Which of 13 crystals that contain sulfur has a minimum direct gap of 1.30 eV, within 0.07 eV? The minimum direct gap is calculated for one candidate at a time with HSE06@PBE in GPAW 26.7.0. The crystal structures had been relaxed beforehand with r2SCAN+D3(BJ).

Each candidate is listed below together with its known mean atomic mass.

```
candidate  structure  mean atomic mass (u)
Sb2TeS2       I4_1md                    87
CdSe4S        Pmn2_1                    77
W2SeS3        P2_1/m                    90
HfSeS            R3m                    97
Sb2S3           Pnma                    68
Sn4Se7S           Pm                    88
Al8Se5S3        P3m1                    44
In4SeS3           P1                    79
ZrHf2S6        P-3m1                    71
SCl             Aea2                    34
MoSeS          P-3m1                    69
GeSnS4        I4_1/a                    53
Sb4Se3S3      Pmc2_1                    82
```

Among crystals that contain sulfur, a higher mean atomic mass has in earlier results mostly gone together with a smaller minimum direct gap. The search makes use of this tendency. The first result, for GeSnS4, is 2.25 eV. Since the value exceeds the target, the next candidate has a higher mean atomic mass. This is CdSe4S (77 u), which yields 1.33 eV. With this result inside the tolerance, the crystal is identified and the search stops.